The aim is to find, among 16 crystals of three elements, one with a minimum direct gap of 4.698 eV, give or take 0.200 eV. Candidates are calculated one by one with revPBE+D3(BJ) in CP2K 2026.2. Before these calculations, the crystal structures were relaxed with PBE+D3(BJ).

Already known for all candidates is the mean atomic mass, listed below.

```
candidate	mean atomic mass (u)
CdSnO2 (P4mm)	66
SrH4O3 (Pmc2_1)	17
BaSnF4 (P4/nmm)	55
GaIn3Se4 (Pm)	91
AuTeI (P2_1/c)	150
ZnSnO2 (P4mm)	54
B6PN5 (Amm2)	14
Mg4H2O5 (P-3m1)	16
AlB5N6 (R32)	14
GaIn3Se4 (Cm)	91
Bi3SbTe6 (Cm)	151
BaPbF4 (P4/nmm)	70
Ga2SeS (R3m)	63
GeAsSe (Pnna)	76
In6Se5S (Cm)	93
SrPbF4 (P4/nmm)	62
```

Previous results for crystals of three elements point to a simple pattern. Where the mean atomic mass is higher, the minimum direct gap is mostly smaller, and the search follows that.

The first candidate is AuTeI, with a minimum direct gap of 0.877 eV. Since the value falls short, we turn to BaSnF4, with a lower mean atomic mass of 55 u. The result is 3.671 eV. A straight line through the last two results puts the target at a mean atomic mass of about 20 u. Of the crystals left, SrH4O3 comes nearest, at 17 u, and gives 4.649 eV. That matches 4.698 eV closely enough, so this crystal is the one.